Aim: find the biaxial strain in the (111) plane at which MgO (rock salt) has a longitudinal speed of sound of 9.782 km/s, within 0.030 km/s. Calculations with PBEsol in Quantum ESPRESSO. Settings that can be run are limited to -3.6, -2.4, -1.2 and 0 %.

At 0 % the first run gives 9.527 km/s.

The starting setting was the end of the available range, and its value was too low. The search can move in one direction only. Next: −1.2 %, giving 9.762 km/s.

The target was 9.782 km/s, and this result is within tolerance. Done.